Calculations with r2SCAN in VASP are used to identify which of 15 crystals that contain gallium reaches a formation energy of -1.188 eV/atom, within 0.050 eV/atom, by taking the candidates one at a time.

The mean nearest-neighbour distance of every candidate is already known from earlier calculations, as the following table shows.

| candidate | mean nearest-neighbour distance (Å) |
|---|---|
| Ga7Sb3P4 (R3m) | 2.429 |
| AlGa3InP5 (R3m) | 2.375 |
| Y2Ga8Co (P4/mmm) | 2.733 |
| Al3Ga2Sb5 (R3m) | 2.666 |
| AlGaIn2As4 (P-4m2) | 2.515 |
| ScGaO3 (Pnma) | 1.987 |
| Ga2In2SbAs3 (Cm) | 2.555 |
| GaCuSn2O6 (R3) | 2.012 |
| Al3GaSb4 (P-43m) | 2.670 |
| Ga2CuPSe2 (I-4m2) | 2.380 |
| GaAlN2 (Pm) | 1.902 |
| Al3GaPN3 (Cm) | 1.959 |
| Hf3Ga2Cu4 (P-62m) | 2.524 |
| Al5Ga3N8 (P1) | 1.896 |
| Ga5BSb2N4 (P3m1) | 1.968 |

The choice of candidates is guided by what earlier results show for crystals that contain gallium, namely that those with a larger mean nearest-neighbour distance mostly have a higher formation energy. The search begins with Al5Ga3N8, which yields -1.310 eV/atom. Being below the target, the result points toward a larger mean nearest-neighbour distance, so we calculate Al3GaPN3 (1.959 Å) and find -1.006 eV/atom. A linear estimate from the last two results places the target at a mean nearest-neighbour distance of roughly 1.921 Å. Among those left, GaAlN2, with 1.902 Å, is nearest, and its result is -1.180 eV/atom. This crystal is therefore the one the search was looking for.